## Screening crystals of space group P-4m2 that contain molybdenum for a target Debye temperature

Worked exercise: from a list of 12 crystals of space group P-4m2 that contain molybdenum, identify one with a Debye temperature of 363.4 K, give or take 6.0 K. The calculations use PBEsol in the unnamed code and are done one by one.

For each candidate the mean nearest-neighbour distance has been calculated before, and the values are listed in the table.

| candidate | mean nearest-neighbour distance (Å) |
|---|---|
| VAl2Mo5 | 2.5077 |
| RhIrMo6 | 2.5379 |
| Al2W5Mo | 2.5439 |
| TiIr2Mo5 | 2.5217 |
| Al2WMo5 | 2.5331 |
| NbIr2Mo5 | 2.5535 |
| TaIr2Mo5 | 2.5507 |
| NbPt2Mo5 | 2.5625 |
| TaPt2Mo5 | 2.5568 |
| Pt2WMo5 | 2.5511 |
| TiPt2Mo5 | 2.5302 |
| Al2RuMo5 | 2.5106 |

Among crystals of space group P-4m2 that contain molybdenum, a larger mean nearest-neighbour distance has mostly gone with a lower Debye temperature in earlier results, and this guides which candidate to try. Starting with TiIr2Mo5, the calculation gives 415.2 K. The result is above the target. The next candidate should have a larger mean nearest-neighbour distance, and RhIrMo6, at 2.5379 Å, gives 414.3 K. Too high, so a larger mean nearest-neighbour distance is wanted. We take NbIr2Mo5 (2.5535 Å), which yields 404.6 K. To bring the value down, we move to NbPt2Mo5, whose mean nearest-neighbour distance of 2.5625 Å is larger. Its result is 365.6 K. This crystal is therefore the one we wanted, found after four runs.